We searched among 10 crystals that contain lead for one with a shear modulus of 33 GPa, within 3 GPa, calculating the shear modulus with PBEsol in the unnamed code for one candidate at a time.

The table below lists the mean nearest-neighbour distance of each candidate, as known from earlier calculations.

| candidate | structure | mean nearest-neighbour distance (Å) |
|---|---|---|
| Pb2BiSb3S6O6 | P1 | 2.2264 |
| TiNi4PbO8 | F-43m | 1.9459 |
| Pb3Te2S | I4/mmm | 3.0333 |
| RhPb | NiAs type | 2.7369 |
| Pb3SeS2 | Immm | 2.9554 |
| La2TiPbO6 | R-3 | 2.0987 |
| Pb4Bi2O | I4/mmm | 2.7431 |
| SrHf2PbO6 | P4/mmm | 2.2215 |
| BaZr2PbO6 | Fm-3m | 2.2530 |
| PtPb | NiAs type | 2.7844 |

For crystals that contain lead, a larger mean nearest-neighbour distance has mostly been found alongside a lower shear modulus in earlier results, which informed the order in which candidates were examined.

1. We began with SrHf2PbO6, for which the calculation yields 95 GPa.
2. As the value lies above the target, the search continued with Pb3Te2S, which has a larger mean nearest-neighbour distance of 3.0333 Å and gives 27 GPa.
3. Going by a linear estimate through the last two results, the target lies at a mean nearest-neighbour distance near 2.9617 Å. Among the remaining crystals, Pb3SeS2 is closest with 2.9554 Å, and it gives 32 GPa.

This crystal is therefore the one sought, and the search ended after three runs.